The question here is which pressure brings the mean nearest-neighbour distance of TiO2 (I4_1/amd) to 1.9180 Å, within 0.0020 Å. I ran Buckingham in LAMMPS to find it. The available runs cover 0, 3, 6, 9 and 12 GPa and nothing in between.

At 9 GPa the result is 1.9018 Å. With the value too low, I used what is known from physics: pressure usually brings the atoms closer together. That pointed me to 3 GPa, and the run gave 1.9182 Å. That is close enough, so no further runs were needed.